## Screening crystals of space group R3c that contain oxygen for a prescribed band gap

Which of the 14 crystals of space group R3c that contain oxygen has a band gap of 4.572 eV? A result within 0.200 eV is accepted, and the band gap is obtained for each candidate separately from PBEsol calculations in SIESTA. The table below lists the formation energy of the candidates, taken from earlier calculations.

```
candidate,formation energy (eV/atom)
ScAlO3,-3.42
ScBiO3,-2.59
YScO3,-3.71
TiFeO3,-2.34
CrBiO3,-1.66
FeRuO3,-1.14
AlFeO3,-2.17
TiAlO3,-2.97
FeSbO3,-1.19
RuBiO3,-1.07
LaYO3,-3.63
ZnGeO3,-1.56
ZrMnO3,-2.66
LuGaO3,-2.87
```

Earlier results for crystals of space group R3c that contain oxygen show a tendency for a higher formation energy to go with a smaller band gap, and this tendency guides the search.

1. TiFeO3 is calculated first. The result is 0.000 eV.
2. As the result is too low, YScO3 is taken next, its formation energy of −3.71 eV/atom being lower. The calculation gives 4.574 eV.

Since the target of 4.572 eV is met within the tolerance, this crystal is taken as the answer.